Selecting among crystals that contain indium by their mean nearest-neighbour distance

Using vdW-DF-C09 in SIESTA, we went through 13 crystals that contain indium one candidate at a time, looking for one with a mean nearest-neighbour distance of 2.7234 Å, within 0.0200 Å.

The mean atomic mass of each candidate is already available, as the following table shows.

```
candidate,structure,mean atomic mass (u)
InBSbAs,R3m,80.58
MgInAg2,Heusler,88.72
VInSi2O8,I-4m2,29.16
AlGa2InAs4,P-42m,72.62
In2Cu,I4/mcm,97.73
In2Se3,P-3m1,93.31
YSc2In2N5,I4mm,47.85
In8AuPd,C222,122.20
InCu7,Fm-3m,69.96
GaIn4As3P2,R3m,81.57
InAu2Pd,P4/mmm,153.79
AlIn3As2P2,Cm,72.90
Al3InAs4,P-43m,61.93
```

Earlier results for crystals that contain indium show that those with a higher mean atomic mass mostly have a larger mean nearest-neighbour distance, and we use this to guide the choice among them.

We begin with VInSi2O8, whose mean nearest-neighbour distance comes out at 1.7111 Å. This is too low, so we turn to a crystal with a higher mean atomic mass: InAu2Pd, whose mean atomic mass is 153.79 u. It gives 2.8823 Å. A straight line through the last two results puts the target at a mean atomic mass of about 136.88 u. Of the candidates left, In8AuPd comes nearest, with 122.20 u, and it gives 2.7918 Å. A linear estimate from the two latest results points to a mean atomic mass around 98.32 u, and In2Cu (97.73 u) is the nearest candidate still left. It gives 2.7668 Å. Drawing a straight line through the last two points, we expect the target at a mean atomic mass of roughly 55.25 u. Al3InAs4, at 61.93 u, is the nearest of those remaining and gives 2.4989 Å. From a linear estimate based on the last two results, the target corresponds to a mean atomic mass near 91.93 u. The closest remaining candidate is In2Se3 (93.31 u), which yields 2.7279 Å. This is close enough to 2.7234 Å to satisfy the tolerance, and we take this crystal as the result.